The share of N replaced by P at which the mean nearest-neighbour distance of Y3InN4 (Pm-3m) equals 2.75 Å, to within 0.02 Å, is found by calculations in SevenNet 0.13.0 with SevenNet-0. Only the following settings are available for calculation: 0, 25, 50, 75 and 100 %.

A first calculation at 50 % returns 2.65 Å.

This is too low. One run does not show which way to go, so a second run is made at 75 %. It gives 2.74 Å. The deviation from the target 2.75 Å is within the tolerance. The search ends here.